The aim is to find the pressure at which the density of Mn3Al6NiCu2 (P2/m) reaches 5.77 g/cm³, within 0.01 g/cm³. Calculations with SevenNet-0 in SevenNet 0.13.0 are used to answer this. Only the settings 0, 1.5, 3, 4.5 and 6 GPa were available for the runs.

At 3 GPa, the first calculation gives a value of 5.64 g/cm³. At this point the result is too low. It is known that pressure raises the density. This points the search toward 4.5 GPa, where the value is 5.71 g/cm³. A linear estimate from the last two results places the target near 5.8 GPa, so the next run is at 6 GPa, the closest available setting. It yields 5.77 g/cm³. The value is close enough to the target, and the search ends after three runs.